Our question is simple to state: what biaxial strain in the (0001) plane brings the strain normal to the plane of ScZnAlO4 (R3m) to 1.8 %, to within 0.2 %? Calculations with MACE-MPA-0 in MACE will tell us. Runs are available at -2, -1, +1 and +2 % and at no other settings.

To begin, we try +1 %. The result is -0.9 %. It helps to recall that a crystal that is stretched in a plane usually gets thinner across it. With the value too low, this points us toward -1 %, which gives 0.9 %. A straight line through the last two runs reaches the target at about -2.0 %. The nearest available setting is -2 %, which gives 1.7 %. This lies within the tolerance, so we are done.